Which of 15 crystals that contain zirconium has a density within 0.2 g/cm³ of 6.0 g/cm³? Candidates are calculated one by one with PBEsol in VASP.

Known values of mean atomic mass for all candidates are listed here.

\begin{tabular}{lr}
\hline
candidate & mean atomic mass (u) \\
\hline
Zr2N (Pnnm) & 65.5 \\
ZrTiNi8As4 (Cmmm) & 64.9 \\
Zr2Nb2VN5 (R3m) & 48.9 \\
Zr2HfMoSi4 (Pmmm) & 71.2 \\
ZrHf3Se8 (P2/m) & 104.9 \\
NaZr2AlO6 (Pmm2) & 32.8 \\
Zr2Ta3C5 (C2/m) & 78.5 \\
ZrHfO4 (I4\_1md) & 55.6 \\
Zr4WC5 (R-3m) & 60.9 \\
K2ZrO3 (Pnma) & 36.2 \\
CaZrHfPbO6 (I-4) & 61.3 \\
Sr2ZrHfO6 (Pmma) & 54.1 \\
Sc2ZrAs2S2 (Pmmm) & 56.4 \\
ZrH (P4\_2/mmc) & 46.1 \\
CaLi2ZrS4 (Pc) & 34.2 \\
\hline
\end{tabular}

Earlier results for crystals that contain zirconium show that those with a higher mean atomic mass mostly have a higher density. This guides the choice of the next candidate. The first candidate is Zr4WC5, with a density of 8.3 g/cm³. The result is too high, so the next candidate has a lower mean atomic mass: ZrH, at 46.1 u. It gives 6.0 g/cm³. The result matches the target of 6.0 g/cm³ within the tolerance, so this crystal is the one sought.